## Finding a target density among crystals of space group P-3m1

The task is to find, among 14 crystals of space group P-3m1, one with a density of 10.4 g/cm³, to within 0.3 g/cm³. Each candidate is calculated separately with PBE in VASP 6.6.1.

The following table gives the known mean atomic mass of every candidate.

| candidate | mean atomic mass (u) |
|---|---|
| MnFe2N2 | 38.93 |
| Hf2Ge3 | 114.97 |
| LiGe2As3 | 62.83 |
| Ti2BN3 | 24.76 |
| IrRu2 | 131.45 |
| CdPbO2 | 87.90 |
| Li2ZnO2 | 22.25 |
| Cu5SnO2 | 58.55 |
| Ga3As2 | 71.80 |
| V2SiN2 | 31.60 |
| LaAl3N2 | 41.31 |
| Li3Ta2O | 66.45 |
| Pd3RuTe2 | 112.59 |
| Hf2TiB2 | 85.29 |

For crystals of space group P-3m1, previous results suggest a simple guide: where the mean atomic mass is higher, the density is mostly higher as well. The candidates are picked with this in mind.

For IrRu2, the first candidate, the calculated density is 15.6 g/cm³. That is too high, so the next candidate has a lower mean atomic mass: Ga3As2, with 71.80 u. It gives 5.4 g/cm³. The last two points, on a straight line, reach the target at a mean atomic mass near 101.04 u. The nearest candidate still untried is Pd3RuTe2 (112.59 u), which gives 10.4 g/cm³. That is within the tolerance of the target, and this crystal is the one we wanted.